# Finding the strain along a shortest lattice vector under uniaxial stress at which Ge2TeSe (single layer) reaches a wanted electron affinity

At which strain along a shortest lattice vector under uniaxial stress does the electron affinity of Ge2TeSe (single layer) reach 3.91 eV, within 0.01 eV? We answer this with LDA calculations in GPAW. All structures had been relaxed with PBE before these calculations. Runs can be performed at -1, 0, +1 and +2 %, but not at any intermediate setting.

At 0 %, the first result is 3.84 eV. This is too low, and one run does not show which way to go, so we try +1 %, which gives 3.91 eV. This is within the tolerance, so the search ends here after two runs.